Adjusting the biaxial strain in the (001) plane to set the minimum direct gap of InP (zinc blende)

We sought the biaxial strain in the (001) plane at which the minimum direct gap of InP (zinc blende) reaches 0.44 eV, within 0.01 eV, using PBEsol calculations in the unnamed code. Runs can be carried out only at -1.2, 0, +1.2 and +2.4 %, with no intermediate settings.

The first run, at 0 %, gives 0.57 eV. This is too high, and since a single run does not show which direction to take, a second run was made at -1.2 %, giving 0.58 eV. The value moved away from the target. Going in the opposite direction, to +1.2 %, gives 0.43 eV. The value is within the tolerance, which ends the search. Interpolation between the runs places the setting for exactly 0.44 eV at roughly +1.11 %.